## Screening crystals that contain lanthanum for a desired band gap

Which of 11 crystals that contain lanthanum has a band gap of 6.040 eV, within a tolerance of 0.200 eV? To answer this, the band gap of individual candidates is calculated in turn with PBE0@PBE in GPAW 26.7.0. The crystal structures used in these calculations had previously been relaxed with PBEsol.

The table below gives the mean atomic mass of the candidates, known before the search begins.

```
candidate           mean atomic mass (u)
NaLaZr2O6 (Imm2)                      44
LaYAl2O6 (I-42m)                      38
LaLuMgO4 (I4mm)                       57
La2MgGeO6 (P4/mmm)                    47
LaNbO4 (C2/c)                         49
La8Se3S3N4 (Pm)                       83
La2PbS4 (I-42d)                       88
KLaZr2O6 (I-42m)                      46
LaIn2SbO6 (P-3m1)                     59
KLaZr2O6 (P4/mmm)                     46
NaLaHf2O6 (P4/mmm)                    61
```

The choice of candidates draws on earlier results for crystals that contain lanthanum, which indicate that a higher mean atomic mass mostly goes together with a smaller band gap. The first candidate is LaIn2SbO6, with a band gap of 2.385 eV. This value is too low, so a crystal with a lower mean atomic mass is considered next: LaYAl2O6, whose mean atomic mass is 38 u. It gives 6.174 eV. With this result, the crystal sought has been found, the target of 6.040 eV having been met after two runs.